## Share of S replaced by Sb required for a given lattice parameter c of PtTeS (P3m1)

Target: lattice parameter c of PtTeS (P3m1) equal to 4.875 Å ± 0.020 Å, varying the share of S replaced by Sb. Method: PBE+D3(BJ), run in VASP 6.6.1. Only the settings 0, 11.11, 16.67 and 25 % can be computed.

Starting at 0 %, the result is 4.729 Å. With 16.67 %, the next run gives 4.827 Å. This setting was chosen because the first run, made at the outermost available setting, gave a value below the target, which leaves settings on one side only. From the last two runs a linear estimate gives about 24.8 %, so the next run is at 25 %, the nearest setting to it. It returns 4.918 Å. Settings 16.67 % and 25 % are adjacent, and the target 4.875 Å falls between their results. Neither lies within the tolerance. Closest setting: 25 %, with 4.918 Å. Estimated setting for the target, by linear interpolation: about 21.1 %.